### Reaching a chosen density in W (bcc) by adjusting share of W replaced by Fe

At which share of W replaced by Fe does the density of W (bcc) reach 11.9 g/cm³, within 0.4 g/cm³? To answer this, calculations with EAM in LAMMPS are run at several settings. Runs can be made at 0, 25, 50 and 75 %, but not at values in between or beyond these.

At 25 %, the initial run gives a value of 16.9 g/cm³. Because the value exceeds the target and one point alone does not reveal the trend, we add a run at 0 %, which yields 19.3 g/cm³. The linear estimate based on the two most recent runs is about 77 %. Since 75 % is the nearest setting available, we calculate there and find 11.9 g/cm³. At 75 % we obtain 11.9 g/cm³, close enough to 11.9 g/cm³, so the search is complete after three runs.